The lattice parameter b of Na3AlP2 (Ibam) as a function of share of P replaced by Te: work so far

For Na3AlP2 (Ibam), the task is to tune the share of P replaced by Te until the lattice parameter b is 13.3739 Å, within 0.0200 Å. Each setting is calculated with PBEsol in VASP. The calculations can be done at 0, 6.25, 12.5 and 25 % and at no other settings.

A first run at 6.25 % yields 13.2603 Å. That is too low, and one run does not tell us which way to go, so we made a second run at 12.5 %. It gives 13.3796 Å. The value is within the tolerance, and we stopped the search at this point, after two runs in total.